To identify a crystal with a volume per atom of 20.9 Å³ (tolerance 0.3 Å³) among 10 crystals that contain selenium, candidates were calculated sequentially with HSE06 in VASP.

The mean atomic mass of each candidate is already known and is listed below.

| candidate | structure | mean atomic mass (u) |
|---|---|---|
| ZnCu2GeSe4 | I-42m | 72.6 |
| KNbSe3 | cubic perovskite | 73.8 |
| Ba2HfSe2S2 | I4/mmm | 96.5 |
| Sn2PbSe3 | P-3m1 | 113.6 |
| Li2AgPSe4 | I-42m | 58.6 |
| LaLuSe3 | Pnma | 110.2 |
| AgAu2PSe4 | I-42m | 106.1 |
| Cu2HgSnSe2S2 | Fmm2 | 83.6 |
| LiInSe2 | R-3m | 69.9 |
| Mg5TeSe3S | Cm | 51.8 |

The selection uses a trend from earlier results for crystals that contain selenium: where the mean atomic mass is higher, the volume per atom is mostly larger.

LiInSe2 is calculated first and gives 21.5 Å³.

The result exceeds the target. The next candidate has a lower mean atomic mass: Li2AgPSe4 (58.6 u), which gives 23.3 Å³.

The result for Li2AgPSe4 moved away from the target, contrary to the rule of thumb, so the mean atomic mass is not the only factor. The search continues. Since the value is above the target, Mg5TeSe3S is chosen next for its lower mean atomic mass of 51.8 u. It yields 20.9 Å³.

This meets the target of 20.9 Å³, so the search ends with this crystal after three runs.